### Selecting a crystal from crystals that contain iridium by its mean nearest-neighbour distance

Among 16 crystals that contain iridium, I look for one whose mean nearest-neighbour distance is 2.6065 Å within 0.0200 Å. Each candidate gets its own PET-OMat-S calculation in UPET.

The candidates and their known mean atomic mass are as follows.

```
candidate,mean atomic mass (u)
IrRu2 (CdI2 type),131.5
TaIr2RuO8 (Cmm2),66.2
NbAl2Ir (I-4m2),84.8
AgRhIr2 (P3m1),148.8
Al2CuIr (Cmme),77.4
Al5Cu2IrRu (Pmm2),61.7
CuPt4Ir (I422),172.7
Al3Ir5 (Cmmm),130.3
Ni6PtIrSi8 (Pm),60.3
Ni5Ir3 (Cmm2),108.8
Pd3Pt2IrGe3 (Pm),124.4
ZrNbIr2 (Amm2),142.1
TaAlCoIr (P4mm),114.8
Pt3Ir (Cu3Au type),194.4
NbCo2Ir (Heusler),100.7
Pt2RhIr (P3m1),171.3
```

For crystals that contain iridium, earlier results link a higher mean atomic mass to a larger mean nearest-neighbour distance in most cases. I pick candidates with this in mind.

The first candidate is AgRhIr2, with a mean nearest-neighbour distance of 2.7103 Å. Above the target. A crystal with a lower mean atomic mass comes next, Pd3Pt2IrGe3 with 124.4 u, giving 2.5166 Å. The straight line through the last two results crosses the target at a mean atomic mass near 135.7 u. The nearest candidate still open is IrRu2, with 131.5 u, and its result is 2.6739 Å. The result is above the target. Next is Al3Ir5, with a lower mean atomic mass of 130.3 u, which gives 2.6185 Å. This is the crystal I was looking for, so the search ends here.